The biaxial strain in the (010) plane at which the volume per atom of B5P3N2 (Imm2) reaches 9.382 Å³ within 0.030 Å³ is sought. It is determined by PBE calculations with SIESTA. Results can be obtained at 0, +1, +2 and +3 % and at no intermediate or additional settings.

The first run, at +2 %, gives 9.716 Å³.

It is known that stretching a crystal usually gives it more volume. With the current value too high, +1 % was therefore chosen next, and 9.548 Å³ was obtained.

Linear estimation from the last two runs gives about 0.0 %. The run is made at 0 %, the closest available, with the result 9.383 Å³.

Since the target is reached within the tolerance, the search is complete.